Which pressure puts the maximum atomic spin moment of Mn3FeGe4 (R3) at 2.80 μB, within 0.01 μB? Calculations with LAK in VASP 6.6.1 settle it. The crystal structures used here were relaxed with PBE first. Runs are only available at 0, 2, 4 and 6 GPa.

Starting at 2 GPa: 2.83 μB. Too high. With one point the direction is unclear, so a second run at 4 GPa gives 2.79 μB. That meets the target: 4 GPa gives 2.79 μB, against 2.80 μB, after two runs.